This entry records the search for a crystal, among 12 crystals that contain titanium, with a minimum direct gap of 4.723 eV, within 0.200 eV. The minimum direct gap is calculated with r2SCANh in VASP, one candidate at a time. The crystal structures had been relaxed with PBEsol before these calculations were performed.

The following table lists the candidates together with their mean atomic mass, which is already known.

| candidate | structure | mean atomic mass (u) |
|---|---|---|
| Zr3TiO8 | C222 | 37.46 |
| Ba4ZrTiSn2O12 | I4/mmm | 55.89 |
| KLaTi2O6 | Amm2 | 36.97 |
| ZrTiO4 | Pc | 33.85 |
| TiO2 | P6_422 | 26.62 |
| Sr2TiI2N2 | I4/mmm | 72.13 |
| Sr2TiBr2N2 | I4/mmm | 58.70 |
| MgTiO3 | R-3 | 24.03 |
| Sr2HfTiO6 | P4/m | 49.76 |
| Ba2ZrTiO6 | P4/mmm | 50.97 |
| SrTi2PbO6 | I4mm | 48.65 |
| TiSiO4 | F-43m | 23.32 |

For crystals that contain titanium, previous results show a tendency for the minimum direct gap to be smaller where the mean atomic mass is higher. This is used to guide the search.

The search begins with Sr2TiI2N2, for which the calculated minimum direct gap is 1.243 eV.

Too low. The search turns to ZrTiO4, whose mean atomic mass of 33.85 u is lower, and finds 4.265 eV.

From the last two results, a linear estimate suggests a mean atomic mass of about 28.05 u. The nearest candidate still available is TiO2, with a mean atomic mass of 26.62 u. It returns 4.811 eV.

The result is within the tolerance, and the search ends with this crystal.